The question here is at which biaxial strain in the (11-20) plane the in-plane stress of GaAlN2 (P3m1) reaches 3.39 GPa, within 0.60 GPa. It is answered with LDA calculations in SIESTA 5.4.2. For this question the available runs cover -1.5, -0.75, +0.75 and +1.5 % only.

A first calculation at −0.75 % returns −3.12 GPa.

Given that more stretching needs more tensile stress, a result that is too low calls for a move toward +0.75 %. The run there gives 3.11 GPa. With this the result falls inside the tolerance, so no further runs are needed.